We wish to determine the strain along [010] under uniaxial stress for which Ge3SnO8 (Immm) has a minimum direct gap of 1.23 eV, allowing a tolerance of 0.01 eV. Each trial is a calculation with PBEsol, carried out in VASP. The admissible settings for a run are -0.8, 0, +0.8 and +1.6 %. No other values can be treated.

We begin at 0 %, which yields 1.19 eV. The value falls short of the target, but one run does not tell us which way to proceed. We therefore try −0.8 %, which gives 1.23 eV. This agrees with the target within the tolerance, and the search concludes.